The aim is to find, among 8 crystals of 5 elements, one with a longitudinal speed of sound of 4.2 km/s ± 0.1 km/s. Candidates are calculated one by one with PET-MAD-S 1.6 in UPET 0.3.1.

For each candidate, the mean nearest-neighbour distance from earlier calculations is shown in the table.

| candidate | mean nearest-neighbour distance (Å) |
|---|---|
| LuSbPNF2 (Pm) | 2.142 |
| InCu2Pd2SnBi2 (P3m1) | 2.674 |
| ScAlGa2In4N8 (C2) | 1.994 |
| In6Sb2As2PN (Cm) | 2.496 |
| TiTaVWC2 (Pm) | 2.097 |
| Ta2WMoCN (P2/m) | 2.132 |
| TiWMoSnS8 (P-1) | 2.430 |
| AlGaIn2Sb2As2 (P-4m2) | 2.611 |

Among crystals of 5 elements, earlier results link a larger mean nearest-neighbour distance to a lower longitudinal speed of sound in most cases. We use this to choose.

The first candidate is Ta2WMoCN. Its longitudinal speed of sound comes out at 5.3 km/s. Too high. Next is TiWMoSnS8, whose mean nearest-neighbour distance is larger at 2.430 Å. The result is 4.2 km/s. That is within the tolerance, so this crystal is the one sought. The search took two runs.